The aim here is to find the biaxial strain in the (0001) plane at which AlN (wurtzite) attains a band gap of 3.860 eV, to within 0.030 eV. The answer comes from calculations with PBE, run in PySCF. Before these calculations, the structures were relaxed with a different method, r2SCAN. Calculations are available only at the following settings: 0, +1, +2 and +3 %.

The first run, at +1 %, gives 4.288 eV. The result is too high. To learn which way the value moves, a second calculation is made at 0 %, which returns 4.498 eV. A linear estimate from the two most recent results points to roughly +3.0 %. The closest setting that can be used is +3 %, and it yields 3.874 eV. With this result inside the tolerance, the search is complete after three runs.